Selection of crystals that contain germanium by effective hole mass

The search looked for an effective hole mass of 1.64 mₑ, within 0.08 mₑ, among 8 crystals that contain germanium. Each candidate was calculated in turn in CP2K at the PBE level.

Below, each candidate is listed with its band gap, taken from earlier calculations.

\begin{tabular}{lr}
\hline
candidate & band gap (eV) \\
\hline
GeO2 (P6\_322) & 2.95 \\
ZrGe2SnO8 (Cmmm) & 1.25 \\
SiGe (Pmm2) & 0.43 \\
HfSi2GeO8 (Cmm2) & 2.26 \\
ZrTiGe2O8 (I-4m2) & 2.63 \\
MgGeC2N4 (C2/m) & 1.04 \\
Hf2SiGeO8 (C2/m) & 1.45 \\
ZnGe2O5 (Cmcm) & 1.01 \\
\hline
\end{tabular}

Earlier results for crystals that contain germanium showed that those with a larger band gap mostly had a larger effective hole mass, and this guided the choice of candidates.

GeO2 was calculated first. Its effective hole mass was 2.39 mₑ. Too high. The search moved to a smaller band gap and chose HfSi2GeO8, at 2.26 eV, which gave 1.75 mₑ. A candidate with a smaller band gap was needed because the result was too high. Hf2SiGeO8, with 1.45 eV, gave 1.73 mₑ. The value lay above the target, so ZrGe2SnO8, with a smaller band gap (1.25 eV), followed. It gave 1.69 mₑ. The crystal therefore met the requirement, and the search stopped here.